### Data for films with (001) faces that contain sulfur: locating a given work function

This section records a search among 12 films with (001) faces that contain sulfur for one with a work function of 2.281 eV, with a tolerance of 0.100 eV. Candidates are calculated one after another with PBEsol using VASP 6.6.1.

Earlier calculations provide the mean nearest-neighbour distance of every candidate, as listed in the following table.

```
candidate     crystal structure                     film  mean nearest-neighbour distance (Å)
Pb3SeS2(001)               Immm                   19.0 Å                                 2.86
CoSbS(001)                 Pbca                   11.5 Å                                 2.25
MnS2(001)                  Pa-3                    5.4 Å                                 2.21
Pd4S(001)               P-42_1c                    5.5 Å                                 2.26
CuAsS(001)                 Pnma                   10.7 Å                                 2.22
NiS(001)                      –   14 Å, S at the surface                                 2.20
VS(001)                    Pnma                    5.7 Å                                 2.29
Ce2TeS(001)                   –   12 Å, S at the surface                                 2.92
GdYS2(001)                    –  11 Å, Gd at the surface                                 2.70
LaS(001)              rock salt                   17.4 Å                                 2.85
ReTeS(001)                F-43m                    5.0 Å                                 2.44
Re2Te3S(001)                  –   13 Å, S at the surface                                 2.51
```

Earlier results for films with (001) faces that contain sulfur show that those with a larger mean nearest-neighbour distance mostly have a smaller work function. This trend, which holds for films with (001) faces that contain sulfur, guides the choice of candidates.

Beginning with CuAsS(001), the result is 4.867 eV. The result is above the target, which points to a crystal with a larger mean nearest-neighbour distance. LaS(001), whose mean nearest-neighbour distance is 2.85 Å, gives 2.216 eV. The crystal sought has therefore been found, after two runs.